To find the biaxial strain in the (0001) plane at which the mean nearest-neighbour distance of MgTe (wurtzite) comes to 2.829 Å (within 0.001 Å), I did a series of PET-OMat-S calculations with UPET. For the setting itself, the options are limited to -1, 0, +1 and +2 %.

The first run, at 0 %, gave 2.819 Å.

With the current value too low, and given that stretching a crystal usually moves its atoms apart, the sensible next step was +2 %. It produced 2.829 Å.

That was close enough, so the search ended after two runs.